The target is a mean nearest-neighbour distance of 2.1351 Å for Sr3Ru2O7 (I4/mmm), with a tolerance of 0.0007 Å. The setting varied is biaxial strain in the (001) plane, and each point is calculated with MACE-MPA-0 in MACE 0.3.16. Only -2.4, -1.6, -0.8 and 0 % can be used as settings for the runs.

The first run, at 0 %, gives 2.1403 Å. The search moves to -0.8 %, because the value is too high and stretching a crystal usually moves its atoms apart. The result there is 2.1355 Å. With the result this close to 2.1351 Å, within the tolerance, no further runs are needed. The search took two runs.